## Search over volume per atom for the target pressure of Ag (diamond)

The goal is the volume per atom that brings the pressure of Ag (diamond) to -0.1 GPa, with a tolerance of 0.3 GPa. The runs use RPBE in VASP 6.6.1. We can run calculations only at 28.524, 29.821, 31.118, 32.414, 33.711 and 35.007 Å³.

We start at 31.118 Å³ and obtain 1.0 GPa.

Because a smaller volume means a higher pressure, a result that is too high points to 32.414 Å³ as the next setting. That run gives 0.0 GPa.

This lies within the tolerance of the target, so the search ends here.